For Na2Au2GePb (Cm), the biaxial strain in the (001) plane is sought at which the density equals 8.19 g/cm³ within a tolerance of 0.02 g/cm³. The calculations use PBE in the unnamed plane-wave code. At settings other than 0, +1.5, +3 and +4.5 %, no runs could be done.

At +4.5 %, the first calculation yields 8.06 g/cm³. It is known that stretching a crystal usually lowers its density. With the current value too low, the search therefore moves to +1.5 %, where the result is 8.29 g/cm³. A linear estimate from the last two results places the target near +2.8 %. The run is made at +3 %, the closest available setting, and yields 8.18 g/cm³. Since this value satisfies the tolerance, the search terminates after three runs.